Goal: a volume per atom of 12.1 Å³ for MoO3 (Cmcm), within 0.1 Å³, by adjusting the pressure. Calculations: rev-vdW-DF2, VASP. I have 0, 1, 2 and 4 GPa to choose from when setting up runs, and nothing in between.

I began with 0 GPa and got 12.7 Å³. The result so far is too high. Since pressure lowers the volume per atom, I moved to 2 GPa, which gives 12.1 Å³. That is within the tolerance, so the search ends here.